The energy above the undeformed crystal of SnSe2 (CdI2 type) should come to 0.4 meV/atom, within 0.1 meV/atom. The shear strain ε_xz that achieves this is sought with PBEsol in the unnamed plane-wave code. Runs are possible only at +0.86, +1.14, +1.43, +1.71 and +2 %.

At +2 %, the first result is 1.7 meV/atom. Because the energy rises as the crystal is deformed further, a value that is too high calls for a move toward +1.71 %. There the result is 1.3 meV/atom. The change helped but did not suffice. At +1.43 %, further along, the value is 0.9 meV/atom. The last step went the right way but not far enough. Next comes +1.14 %, further on. It gives 0.6 meV/atom. That step moved toward the target, not far enough. A run at +0.86 % yields 0.3 meV/atom. Close enough to 0.4 meV/atom. The search stops after five runs.

Listed here in chronological order are all the runs just described.

| strain (%) | energy above the undeformed crystal (meV/atom) |
|---|---|
| 2 | 1.7 |
| 1.71 | 1.3 |
| 1.43 | 0.9 |
| 1.14 | 0.6 |
| 0.86 | 0.3 |